## Adjustment of the minimum direct gap of MoS2 (R3m) by variation of the biaxial strain in the (0001) plane

Sought is the biaxial strain in the (0001) plane at which MoS2 (R3m) has a minimum direct gap of 1.72 eV (within 0.01 eV). Calculations with PBE+D3(BJ) in VASP are used for this. Only the settings -1, -0.5, 0, +0.5 and +1 % can be used for the runs.

A starting run at 0 % yields 1.77 eV.

The result is too high, and the direction cannot be told from a single run. At +1 %, 1.66 eV is then found.

From a straight line through the last two results, the target is expected near +0.45 %. The run is made at +0.5 % and gives 1.72 eV.

This result is accepted, as it falls within the tolerance of the target. The search required three runs.